Reaching a target lattice parameter c for Sc2AsTe (R-3m) by adjusting the share of Sc replaced by Y

The target is a lattice parameter c of 7.409 Å for Sc2AsTe (R-3m). A deviation of up to 0.020 Å is acceptable. We change the share of Sc replaced by Y and calculate with r2SCAN in the unnamed plane-wave code. Keep in mind that only a few settings are available. They are 0, 33.3, 50, 83.3 and 100 %.

Our starting point is 100 %. There the calculation gives 7.474 Å. The first run sat at one end of the range of settings, and its result came out too high. That leaves settings on one side only. The next run, at 50 %, gives 7.274 Å.

A straight line through the two latest points crosses the target at roughly 84 %. So we go to 83.3 %, the nearest setting. This gives 7.415 Å. This result is within the tolerance. No more runs are needed.